We search 12 crystals that contain germanium for one with an effective hole mass of 0.213 mₑ, within 0.050 mₑ, and calculate each candidate in turn with PW91 in VASP 6.6.1. We start from the band gap of each candidate, which earlier calculations provide. These values appear in the table below.

| candidate | structure | band gap (eV) |
|---|---|---|
| HfPtGe | half-Heusler | 1.055 |
| SiGe | R-3m | 0.372 |
| GeSnO4 | Cmmm | 0.608 |
| GeTe | R3m | 0.582 |
| MgGeN2 | R-3m | 2.250 |
| Si3Ge | P3m1 | 0.432 |
| Si7Ge8Sn | P-4m2 | 0.340 |
| Zn4Si2GeSnN8 | P1 | 1.737 |
| Si3GeO8 | P2/m | 3.553 |
| SiGeO4 | Cmmm | 2.588 |
| TiNiGe | half-Heusler | 0.615 |
| ZrHfSiGeO8 | Pmmm | 1.343 |

We choose candidates using a trend from earlier results for crystals that contain germanium: where the band gap is larger, the effective hole mass is mostly larger.

First comes HfPtGe, with a result of 0.302 mₑ. Too high, so we pick TiNiGe, with a smaller band gap of 0.615 eV, and get 0.872 mₑ. The result for TiNiGe moves away from the target, against the rule of thumb, so the band gap does not decide everything. We need a lower result, so we take Si7Ge8Sn, with a smaller band gap of 0.340 eV. The calculation gives 0.114 mₑ. Fitting a straight line to the last two results gives about 0.376 eV for the band gap. The closest candidate left is SiGe (0.372 eV), which yields 0.082 mₑ. SiGe moves the result away from the target, which shows the limits of the band gap as a guide. Since the value is too low, we try GeTe, which has a larger band gap (0.582 eV). It gives 0.202 mₑ. We reach the target with GeTe at 0.202 mₑ, after five runs in all.